### Picking a crystal by its volume per atom from among crystals of space group P-6

Among 12 crystals of space group P-6, I looked for a volume per atom of 13.20 Å³ to within 0.40 Å³, calculating one candidate at a time with PBE in GPAW. The table gives the mean atomic mass of each candidate, which I knew beforehand:

```json
[
  {"candidate": "Ru4GeSn", "mean atomic mass (u)": 99.27},
  {"candidate": "HfWN2", "mean atomic mass (u)": 97.59},
  {"candidate": "Zr3Si3N8", "mean atomic mass (u)": 33.57},
  {"candidate": "Ti3Pt3Si2Ge", "mean atomic mass (u)": 95.29},
  {"candidate": "Ti3Si3N8", "mean atomic mass (u)": 24.28},
  {"candidate": "Hf6AlBSb", "mean atomic mass (u)": 136.72},
  {"candidate": "Hf3Si3N8", "mean atomic mass (u)": 52.27},
  {"candidate": "Ba2CuTe3", "mean atomic mass (u)": 120.17},
  {"candidate": "CdW6SnSe6", "mean atomic mass (u)": 129.14},
  {"candidate": "TaCrC2", "mean atomic mass (u)": 64.24},
  {"candidate": "Co3Pd3Si2Ge", "mean atomic mass (u)": 69.43},
  {"candidate": "Pd6Si2Ge", "mean atomic mass (u)": 85.26}
]
```

In earlier results for crystals of space group P-6, a higher mean atomic mass is mostly paired with a larger volume per atom. I used that pattern to decide which candidate to try. I started with TaCrC2, which gives 10.64 Å³. The value is too low, so the next candidate has a higher mean atomic mass: Pd6Si2Ge, at 85.26 u, giving 14.80 Å³. The linear estimate from the last two results is a mean atomic mass of about 77.18 u. Co3Pd3Si2Ge, with 69.43 u, is nearest among those left and gives 13.13 Å³. With this, the search is over: this crystal is the one I was after.